**Finding the strain along [100] under uniaxial stress at which Cd6TeSe2S3 (Cm) reaches a wanted transverse strain**

At which strain along [100] under uniaxial stress does the transverse strain of Cd6TeSe2S3 (Cm) reach -0.29 %, within 0.04 %? We answer this with LDA calculations in VASP 6.6.1. Runs can be performed at -1, -0.5, +0.5 and +1 %, but not at any intermediate setting.

The first calculation, at +0.5 %, yields -0.19 %.

The result so far is too high. Since a crystal that is stretched in one direction usually shrinks across it, we move to +1 %, which gives -0.37 %.

Between the neighbouring settings +0.5 % and +1 % the result passes through -0.29 %, yet neither run falls within the tolerance. Of the two, +1 % is closer, giving -0.37 %. Interpolating linearly, we expect the target at roughly +0.78 %.